### Searching crystals of two elements for a target net spin moment per atom

In this example we had 14 crystals of two elements and wanted to find one with a net spin moment per atom of 2.03 μB, within 0.10 μB. We calculated the net spin moment per atom with PBEsol in FLEUR, one candidate at a time. All structures had been relaxed with LDA before we ran the calculations described here.

Before starting, we collected the density of states near the Fermi level of every candidate from earlier calculations, as shown in the following table.

```
candidate	DOS within 0.2 eV of the Fermi level (states/eV per atom)
FeNi (CsCl type)	1.539
ErCd (CsCl type)	8.294
FeO (zinc blende)	0.960
GdSc (CsCl type)	1.394
TmHg (CsCl type)	4.182
Fe4As (Pm-3m)	1.139
GdZn (CsCl type)	0.884
CoAg (WC type)	1.153
MnFe (CsCl type)	1.073
Co2Pd (CdI2 type)	0.816
Co2B (I4/mcm)	1.042
FeO (rock salt)	0.700
GdN (rock salt)	0.069
TmZn (CsCl type)	3.757
```

We used a trend seen in earlier results for crystals of two elements: those with a higher density of states near the Fermi level mostly had a smaller net spin moment per atom. This guided which candidate we picked.

The first candidate was MnFe, and its net spin moment per atom came out as 1.47 μB.

The last value was too low, so we looked for a lower density of states near the Fermi level. With 0.069 states/eV per atom, GdN fit, and it gave 3.50 μB.

From a linear estimate through the last two points, the target lay near a density of states near the Fermi level of 0.796 states/eV per atom. The nearest candidate left was Co2Pd, with 0.816 states/eV per atom. Its result was 1.24 μB.

We drew a straight line through the last two results. It reached the target at a density of states near the Fermi level of about 0.555 states/eV per atom, so we took FeO (rock salt), the closest remaining candidate at 0.700 states/eV per atom. It gave 1.97 μB.

Its result fell within the tolerance of the target, and we ended the search after four runs.